# Volume per atom of BaLiAs (P-6m2) as a function of biaxial strain in the (0001) plane

Calculations with r2SCAN in VASP were used to find the biaxial strain in the (0001) plane that brings the volume per atom of BaLiAs (P-6m2) to 28.534 Å³ within 0.100 Å³. Within this data set, the setting takes the values -2.4, -1.2, 0, +1.2 and +2.4 % only.

A first run was made at 0 %. It gives 27.385 Å³.

The result is too low. The side of the next step is fixed by the fact that stretching a crystal usually gives it more volume, and the run at +1.2 % gave 27.936 Å³.

The last two results, connected by a straight line, meet the target at about +2.5 %. At +2.4 %, the closest available setting, the result is 28.500 Å³.

The result at +2.4 %, 28.500 Å³, lies within the tolerance, so the search ends after three runs.